Which of 12 crystals of four elements has a minimum direct gap of 0.624 eV, within 0.100 eV? To answer this, I calculated the minimum direct gap of one candidate after another with PBE in VASP. The mean nearest-neighbour distance of each candidate is known from earlier calculations and is listed below.

| candidate | mean nearest-neighbour distance (Å) |
|---|---|
| LaSc2BiO6 (I-42m) | 2.1601 |
| SrCdTeO (Cmcm) | 2.5198 |
| MgIn4CdS8 (F-43m) | 2.5640 |
| Ta2NbAsO10 (Amm2) | 1.8285 |
| Na2Tl2PBr (P4mm) | 2.9125 |
| In2SiGeO7 (Cm) | 1.7746 |
| Y9Sc2InN12 (C2/m) | 2.3803 |
| MgScTe2I (I-4m2) | 2.8625 |
| BaCaCl2F2 (R-3m) | 2.7526 |
| ScAl2GaN4 (R-3m) | 2.0990 |
| Ge3TeSeS (Cm) | 2.6227 |
| ZrHfGeO6 (P3m1) | 2.1241 |

Among crystals of four elements, a larger mean nearest-neighbour distance has mostly gone with a smaller minimum direct gap in earlier results, and I chose candidates accordingly. The first candidate is ScAl2GaN4, whose minimum direct gap comes out as 2.182 eV. Since the result exceeds the target, the next candidate has a larger mean nearest-neighbour distance. I took Ge3TeSeS (2.6227 Å) and obtained 0.607 eV. With this result, the crystal meets the target value 0.624 eV, and no further candidates were needed.